To locate the thickness of a film with (110) faces that brings the minimum direct gap of InSb (zinc blende) to 0.522 eV (tolerance 0.050 eV), we carried out a series of PBEsol calculations with GPAW 26.7.0. Calculations are available only at the following settings: 4.6, 9.2, 13.8 and 18.4 Å.

An initial calculation at 18.4 Å yields 0.355 eV. The first run used the extreme setting and returned a value that was too low. This left settings on a single side of it, of which 9.2 Å was tried next. The result was 0.806 eV. Because the target lies between the values at 9.2 Å and 18.4 Å, an intermediate setting, 13.8 Å, was tried. It gives 0.512 eV. The result is within the tolerance, so no further runs were required.